Which of the crystals that contain manganese has the desired volume per atom?

The question is which of 11 crystals that contain manganese has a volume per atom of 14.35 Å³, within 0.30 Å³. The volume per atom was calculated for one candidate at a time, with PBE+U in VASP.

Each candidate's mean atomic mass, which was available beforehand, is given below.

| candidate | structure | mean atomic mass (u) |
|---|---|---|
| LuMn4B3O10 | Cm | 32.62 |
| MnGa2As3O12 | C2 | 33.95 |
| NbMn3Cu2O8 | P6_3mc | 36.63 |
| La8Mn4O17 | C2 | 55.28 |
| CsRb3MnO4 | P-1 | 56.47 |
| Mn3CuO2F6 | P2_1/c | 31.20 |
| Na2ScMnF7 | Ima2 | 25.35 |
| Gd2Mn3Ru | Ama2 | 96.73 |
| CaMg2Mn2O7 | Cmc2_1 | 25.88 |
| CsMn3As5O19 | Cm | 34.87 |
| NaMnNiF6 | C2/c | 27.85 |

For crystals that contain manganese, previous results indicate that the mean atomic mass and the volume per atom tend to rise together: where the mean atomic mass is higher, the volume per atom is mostly larger as well. This informs the order of candidates.

The first candidate is Gd2Mn3Ru, with a calculated volume per atom of 18.03 Å³.

Since the result is above the target, I chose a crystal with a lower mean atomic mass, namely La8Mn4O17 (55.28 u), which gave 14.28 Å³.

The result agrees with 14.35 Å³, which identifies this crystal as the one sought.